Which of 10 crystals of three elements has a minimum direct gap of 4.23 eV, within 0.10 eV? You calculate the minimum direct gap for one candidate at a time with PBEsol0 in the unnamed code. Before these calculations, another method, PBEsol, relaxed the structures.

For each candidate you already know the mean atomic mass, as listed here.

| candidate | structure | mean atomic mass (u) |
|---|---|---|
| ScFeO3 | R32 | 29.8 |
| Mg3ZnO4 | P4/mmm | 25.3 |
| Li3PS4 | I-42m | 22.5 |
| AlInO3 | P6_3/mmc | 38.0 |
| Cu5BrCl4 | I4/mmm | 53.9 |
| InAlN2 | P4/mmm | 42.5 |
| Mg3CdTe4 | P-4m2 | 87.0 |
| GaCuS2 | I-42d | 49.3 |
| Mg3ZnO4 | R-3m | 25.3 |
| WPbS4 | I4_1/a | 86.5 |

We pick candidates with a simple rule that holds for crystals of three elements: a higher mean atomic mass usually comes with a smaller minimum direct gap.

First you compute Mg3CdTe4 and get 3.37 eV. The value is too low. Next is WPbS4, whose mean atomic mass of 86.5 u is lower, and the result is 2.12 eV. With WPbS4, the value moves the wrong way. The mean atomic mass does not tell the whole story, so you keep searching. Since the value falls short of the target, InAlN2 comes next, with a lower mean atomic mass of 42.5 u. It gives 4.29 eV. The value is close enough to 4.23 eV, so this crystal is the answer.